We have 16 crystals of space group P-3m1 that contain sulfur, and we want the one whose density comes to 4.561 g/cm³, give or take 0.200 g/cm³. Each candidate gets its own PBE+D3(BJ) calculation in VASP 6.6.1. The mean atomic mass is known for each crystal on the list:

| candidate | mean atomic mass (u) |
|---|---|
| GaAuSeS | 94.4 |
| Pt3Sn2Se8S2 | 101.2 |
| Ga2SeS | 62.6 |
| Zr2SeS3 | 59.6 |
| HfVS4 | 59.6 |
| ZrPtS4 | 69.1 |
| ZrHf2NbS8 | 66.5 |
| Sn2TeSe2S | 92.5 |
| Sn5Se8S2 | 86.0 |
| Sn3Se4S2 | 81.8 |
| Mg3SeS2 | 36.0 |
| Ti2TeSe2S | 68.9 |
| La2SeS2 | 84.2 |
| W2SeS3 | 90.5 |
| MoTeS | 85.2 |
| ReMoS4 | 68.4 |

To choose the next candidate, we lean on earlier results for crystals of space group P-3m1 that contain sulfur, which show that those with a higher mean atomic mass mostly have a higher density.

1. The first candidate is Sn2TeSe2S, which gives 5.964 g/cm³.
2. The result exceeds the target, so a lower mean atomic mass is needed. Sn3Se4S2 has 81.8 u and gives 5.536 g/cm³.
3. Too high. ZrPtS4, whose mean atomic mass is 69.1 u, is lower in mean atomic mass and gives 5.866 g/cm³.
4. That went the wrong way: ZrPtS4 took us away from the target. The mean atomic mass is only a rough guide. Since the value is too high, the search moves to a lower mean atomic mass and takes Zr2SeS3 (59.6 u), which yields 4.459 g/cm³.

So this crystal is the one we wanted, and we are done.